Mean nearest-neighbour distance of crystals of four elements: search for a target value

Which of 15 crystals of four elements has a mean nearest-neighbour distance of 2.519 Å within 0.030 Å? Candidates are calculated one after the other with AM05 in VASP. The mean atomic mass of each candidate is already known and is listed below.

```
candidate,structure,mean atomic mass (u)
VGeSnC,P3m1,63.6
Na2VBiO6,R3,40.2
Pb3TeSeS,P3m1,143.4
MgAlNi6C2,P4/mmm,42.7
Li2TaNbO6,R3,38.4
Mn2CoRuGe2,P-6m2,69.2
LuScAl2O6,I-42m,37.0
ZrTiV2Si8,C222,38.8
Ti2Pt2SiGe,P-4m2,97.8
InPb2SbO6,P4/mmm,74.7
Ga3CuP2Se2,P-4m2,61.6
Sr2ZrRuO6,P4/mmm,46.4
TaNbRhRu5,Pmm2,110.3
ScTaPb2O6,Fm-3m,73.6
V2Mo2Si5Ge3,Amm2,54.3
```

Earlier results for crystals of four elements show that those with a higher mean atomic mass mostly have a larger mean nearest-neighbour distance. This guides the choice of candidates.

1. For VGeSnC, the first candidate, the calculated mean nearest-neighbour distance is 2.124 Å.
2. Since the value is below the target, Ti2Pt2SiGe is chosen next for its higher mean atomic mass of 97.8 u. It yields 2.536 Å.

This crystal is the one sought, and the search ends.